## A target mean nearest-neighbour distance among crystals that contain tantalum

One candidate at a time, PBEsol runs in the unnamed plane-wave code look for a crystal among 10 crystals that contain tantalum with a mean nearest-neighbour distance of 1.9722 Å, within 0.0300 Å.

Below, the mean atomic mass of each candidate, known in advance.

| candidate | mean atomic mass (u) |
|---|---|
| TaNb2MoC2 (P3m1) | 81.1 |
| TaAl2Ru (I4/mmm) | 84.0 |
| TaSiSb (P4/nmm) | 110.3 |
| Zr2TaMoSi4 (Pmm2) | 71.5 |
| TaNbAl10Pt4 (Cmmm) | 82.7 |
| Ta3Nb4VN8 (Cm) | 67.3 |
| TaSiC2 (P3m1) | 58.3 |
| Ta2ZnCdO7 (Imma) | 59.2 |
| TaGaO4 (I4_1/amd) | 52.4 |
| Ta5B6 (Cmmm) | 88.1 |

Earlier results for crystals that contain tantalum show that a higher mean atomic mass mostly goes with a larger mean nearest-neighbour distance, which guides the choice.

1. First candidate: TaGaO4, with a mean nearest-neighbour distance of 1.8444 Å.
2. To go up, the next choice is Ta2ZnCdO7, whose mean atomic mass of 59.2 u is higher. It gives 2.0181 Å.
3. Linear estimate: a mean atomic mass of about 57.4 u. Nearest remaining candidate TaSiC2 (58.3 u), result 1.9587 Å.

With this result the search has found its crystal, after three runs.